To determine the biaxial strain in the (001) plane that gives Hf2TiCN2 (I4mm) a volume per atom of 11.146 Å³ (within 0.020 Å³), I performed calculations with PBEsol in VASP. The available data are limited to the settings -1, -0.5, 0, +0.5 and +1 %.

The run at 0 %, with which I began, gives 11.044 Å³.

It is known that stretching a crystal usually gives it more volume. With the current value too low, this points me towards +1 %, where the result is 11.223 Å³.

From the last two runs, a linear estimate puts the target at roughly +0.57 %. At +0.5 %, the nearest available setting, the result is 11.134 Å³.

That is close enough to 11.146 Å³, and the search is complete.